## Finding the strain along [0001] under uniaxial stress at which CdHgAsBr (R3m) reaches a chosen mean nearest-neighbour distance

Using VASP with PBEsol, several runs were made to find the strain along [0001] under uniaxial stress at which CdHgAsBr (R3m) has a mean nearest-neighbour distance of 2.6310 Å, allowing a difference of 0.0010 Å. Calculations can only be carried out at the following settings: -3.6, -2.4, -1.2 and 0 %.

Starting at 0 %, the calculated value is 2.6341 Å. At this stage the value is too high. Since stretching a crystal usually moves its atoms apart, the search moved to −1.2 %, and the calculation there gave 2.6285 Å. In the end, no setting meets the tolerance. The target of 2.6310 Å is bracketed by the neighbouring settings −1.2 % and 0 %, of which −1.2 % is closer, giving 2.6285 Å. If the result changes linearly between them, the target would be reached at about −0.7 %.